Using LDA in CP2K, we look for the biaxial strain in the (001) plane at which the mean nearest-neighbour distance of V3B4 (Immm) equals 1.9237 Å to within 0.0010 Å. Keep in mind that calculations are available only at -1.6, -0.8, 0, +0.8 and +1.6 %, so the answer has to be one of these settings.

The calculation at 0 % comes out at 1.9285 Å.

So far the result is too high. Recall that stretching a crystal usually moves its atoms apart. Following that, we try −0.8 % next and obtain 1.9242 Å. The target is met within the tolerance, and the search is complete.